### Finding the right thickness of a film with (001) faces for the surface energy of PdP2 (C2/c)

The question was at which thickness of a film with (001) faces the surface energy of PdP2 (C2/c) reaches 1.635 J/m², to within 0.006 J/m². I've tried to answer it with PBEsol calculations in GPAW 26.7.0. Bear in mind that the only settings available for runs are 5, 7.5, 9.9 and 12.4 Å.

A first calculation at 12.4 Å came out at 1.677 J/m². The first run used a setting at one end of the range, and its result was too high. That leaves only the settings on one side, so I tried 7.5 Å next, which gave 1.638 J/m². So 7.5 Å does the job, giving 1.638 J/m² against the target of 1.635 J/m², and it took two runs.